Target Debye temperature for PbS (rock salt): a scan over share of S replaced by Se

This search looks for the share of S replaced by Se that brings the Debye temperature of PbS (rock salt) to 218.5 K. A deviation of up to 2.0 K is accepted. All runs use PBE in VASP 6.6.1. The set of possible settings was limited to 0, 25, 50, 75 and 100 %.

A first calculation at 100 % returns 194.9 K. Since the first setting lies at one end of the range, a result that is too low leaves only one side open. The search moves to 75 %. This run gives 200.4 K. The direction was right, but the step was too small. A run at 50 % goes further and yields 207.1 K.

The last two runs suggest, on a straight line, a setting of about 7 %. The closest available choice is 0 %, which gives 221.8 K. The target lies between the results at 0 % and 50 %. The next run is at 25 %, between them. It gives 214.2 K. Neither 0 % nor 25 % gives a result within the tolerance. Their results lie on opposite sides of the target of 218.5 K. The closest value is 221.8 K, from 0 %. Linear interpolation between them gives approximately 11 %.